Calculations with rev-vdW-DF2 in VASP serve to find the biaxial strain in the (001) plane that brings the density of V2PbO6 (C2/m) to 5.252 g/cm³, to within 0.007 g/cm³. Calculations are available only at 0, +0.5, +1 and +1.5 %, so the answer must be chosen from these settings.

The first run, at +0.5 %, gives 5.211 g/cm³.

The value so far is too low. Since stretching a crystal usually lowers its density, the next run uses 0 %, which gives 5.253 g/cm³.

This meets the target of 5.252 g/cm³ within the tolerance, and no further runs are needed.

Interpolation between the runs puts the exact value of 5.252 g/cm³ at about +0.012 %.